Among 10 crystals of two elements, one with a volume per atom of 8.0 Å³ within 0.6 Å³ is sought. Candidates are calculated one after the other with PBE using VASP 6.6.1. The table below gives the mean atomic mass of the candidates, known before the search begins.

```
candidate     structure  mean atomic mass (u)
CdS4             P4/mmm                    48
BBr2           I4_1/amd                    57
MgB5                R3m                    13
Ti3Se             Fm-3m                    56
BF            CsCl type                    15
Sn2C       antifluorite                    83
BTe3         Cu3Au type                    98
Cs2Na       cubic Laves                    96
TiAl5            I4/mmm                    30
TaGe3            P4/mmm                   100
```

Earlier results for crystals of two elements show that those with a higher mean atomic mass mostly also have a larger volume per atom. This tendency guides the choice of candidates here.

As the first candidate, BTe3 is calculated, yielding a volume per atom of 24.8 Å³.

The result is above the target, which points to a crystal with a lower mean atomic mass. For BBr2, with a mean atomic mass of 57 u, the value obtained is 20.1 Å³.

To lower the result, a candidate with a lower mean atomic mass is selected, namely TiAl5 (30 u). It yields 19.8 Å³.

This value is too high, so a crystal with a lower mean atomic mass is considered next: MgB5, whose mean atomic mass is 13 u. It gives 8.2 Å³.

With this result, the crystal sought has been found, the target of 8.0 Å³ having been met after four runs.